The question here is at which biaxial strain in the (100) plane the density of GaAsP2Se6 (P2_1) reaches 4.638 g/cm³, within 0.020 g/cm³. We answer it with PBEsol calculations in VASP. Runs can be done at -2, -1, 0, +1 and +2 %, but not at any setting in between or beyond.

We start at 0 % and get 4.760 g/cm³. So far the value is too high. Since stretching a crystal usually lowers its density, the next setting to try is +1 %, which gives 4.684 g/cm³. From a straight line through the two latest results, the target should be reached at about +1.6 %. Running at +2 %, the nearest option, gives 4.608 g/cm³. None of the available settings works. The target of 4.638 g/cm³ falls between the results for the neighbours +1 % and +2 %, and both miss by more than the tolerance. Of the two, +2 % comes closest with 4.608 g/cm³. A straight line between the results suggests about +1.6 %.